To settle which strain along [110] under uniaxial stress yields a volume per atom of 13.009 Å³ for Sr2HfTiO6 (P4/mmm), within 0.006 Å³, a series of PBEsol calculations was run in GPAW 26.7.0. Runs are available at 0, +0.5, +1 and +1.5 % and at no other settings.

To begin with, a run at 0 % gives 12.891 Å³. So far the result is too low. Physics offers a guide here: stretching a crystal usually gives it more volume. Following that hint, the next run uses +1 % and yields 12.969 Å³. A linear estimate from the last two runs points to roughly +1.51 %, so the next run uses the nearest available setting, +1.5 %, and yields 13.008 Å³. That falls inside the tolerance, which brings the search to a close.